We search for the share of Nb replaced by Ti that brings the lattice parameter c of TaNb3O8 (Pmmm) to 7.032 Å, with a tolerance of 0.020 Å. Each run uses MACE-MPA-0 in MACE 0.3.16. The calculations can be set up for the following settings and no others: 0, 33.3, 66.7 and 100 %.

The first run, at 33.3 %, gives 6.894 Å.

Since the value is too low and the direction is unknown, we try 66.7 %. This gives 6.717 Å.

A straight line through the last two points hits the target at about 7 %. At 0 %, the closest available, we obtain 7.030 Å.

This meets the target of 7.032 Å within the tolerance, and the search stops.

Below, the runs described above are listed in the order they were made.

| share replaced (%) | c (Å) |
|---|---|
| 33.3 | 6.894 |
| 66.7 | 6.717 |
| 0 | 7.030 |